Suppose we need a crystal with an effective electron mass of 0.28 mₑ, within 0.01 mₑ, and we have 13 crystals that contain magnesium to choose from. The effective electron mass is calculated with r2SCAN in VASP, one candidate at a time. We can draw on earlier calculations here, since they give the minimum direct gap of every candidate. The table that follows summarizes them.

| candidate | structure | minimum direct gap (eV) |
|---|---|---|
| MgCdS2 | P4/mmm | 2.0 |
| MgAs2O6 | P-42_1m | 0.8 |
| Mg4ZrSnO8 | P2/m | 4.3 |
| MgSe | wurtzite | 3.3 |
| MgZnSi2O6 | C2/c | 4.9 |
| MgCd4Te4S | Cm | 1.3 |
| MgPb2Te2Se | I4mm | 1.1 |
| MgTe | wurtzite | 3.2 |
| MgCd2Se3 | I-4m2 | 1.7 |
| MgZn2CdS4 | I-42m | 2.6 |
| Mg3Zn5O8 | Pm | 2.1 |
| Mg2TiO4 | I-42d | 4.9 |
| MgS | P3m1 | 4.1 |

A helpful pattern comes from earlier results for crystals that contain magnesium: when the minimum direct gap is larger, the effective electron mass is mostly larger too. We use this to decide where to look.

We begin with MgSe, whose effective electron mass comes out as 0.22 mₑ.

Since the result is too low, the next candidate should have a larger minimum direct gap. MgS, at 4.1 eV, gives 0.28 mₑ.

Since this result falls within the tolerance, we have found the crystal that matches 0.28 mₑ, after two runs.